### Finding a target work function among films with (110) faces that contain silicon

The aim was to find which of 10 films with (110) faces that contain silicon had a work function of 4.456 eV, within 0.040 eV. The work function was calculated for one candidate at a time with PBEsol in the unnamed plane-wave code.

Earlier calculations had already given the mean nearest-neighbour distance for every candidate, as shown in the following table.

\begin{tabular}{lrrr}
\hline
candidate & crystal structure & film & mean nearest-neighbour distance (Å) \\
\hline
TiPdSi(110) & half-Heusler & 6.2 Å & 2.45 \\
ThSi2(110) & I4\_1/amd & 7.2 Å & 2.61 \\
Ti7Ru14Si5Sn2(110) & – & 15 Å, Sn at the surface & 2.54 \\
ZrTiSi4(110) & F222 & 8.5 Å & 2.54 \\
Mn2FeCuPd2Si2(110) & – & 8 Å, Cu at the surface & 2.47 \\
MoSiGe(110) & I4mm & 6.9 Å & 2.56 \\
NiSi2(110) & fluorite & 3.8 Å & 2.29 \\
RuSi(110) & CsCl type & 10.3 Å & 2.47 \\
PtIrSiGe(110) & Pmc2\_1 & 9.3 Å & 2.41 \\
CoNiSi4(110) & C2/m & 10.8 Å & 2.27 \\
\hline
\end{tabular}

Candidates were chosen using a trend seen in earlier results for films with (110) faces that contain silicon, where a larger mean nearest-neighbour distance mostly came with a smaller work function. First, CoNiSi4(110) was calculated, giving 5.066 eV. The result was above the target, and the next candidate was chosen with a larger mean nearest-neighbour distance. This was TiPdSi(110) (2.45 Å), which gave 4.199 eV. A straight line through the last two results put the target at a mean nearest-neighbour distance of about 2.40 Å. Of the crystals left, PtIrSiGe(110) came nearest (2.41 Å), and it gave 4.706 eV. The search ended without a match. Based on the results obtained and the rule that guided the search, the wanted crystal was expected to have a mean nearest-neighbour distance between 2.41 Å and 2.45 Å, but none of the untried candidates fell in that range. The closest result was that of PtIrSiGe(110), at 4.706 eV.